Using PBEsol in SIESTA, I calculate the electron affinity of 11 films that contain tellurium one at a time until one reaches 3.947 eV within 0.060 eV. The band gap of each candidate is known from earlier calculations and is listed below.

```
candidate	crystal structure	film	band gap (eV)
Ge2TeS(010)	Cm	6.0 Å	0.6
TeSe5(100)	C2	10.5 Å	0.8
Mg5Te2S3(100)	I-4m2	6.4 Å	2.0
CdTe(10-10)	wurtzite	11.9 Å	1.4
Sn2TeS(010)	Cm	8.5 Å	0.7
BaTe(110)	rock salt	9.8 Å	2.0
InCuTeS(11-20)	R3m	8.4 Å	0.2
MgCdTe2(11-20)	R3m	7.0 Å	2.0
MgTe2(110)	Pa-3	5.0 Å	1.0
PtTeSe(11-20)	P3m1	3.9 Å	0.2
HfPtSn2Te8(110)	–	11 Å, Hf at the surface	0.3
```

Earlier results for films that contain tellurium show that those with a larger band gap mostly have a smaller value of electron affinity. I use this to choose the next candidate.

First I calculate PtTeSe(11-20) and get 4.270 eV. Above the target. A crystal with a larger band gap comes next, Ge2TeS(010) with 0.6 eV, giving 4.204 eV. Too high, so I move to a larger band gap and pick TeSe5(100) (0.8 eV). The result is 4.930 eV. The rule of thumb fails for TeSe5(100): its result is further from the target. So the band gap does not settle it, and I keep searching. To bring the value down, Mg5Te2S3(100) is calculated (band gap 2.0 eV, larger): 3.127 eV. Drawing a straight line through the last two points, I expect the target near a band gap of 1.5 eV. I take CdTe(10-10), at 1.4 eV the nearest one left, and get 3.924 eV. The result lies within the tolerance, so this crystal is the one sought.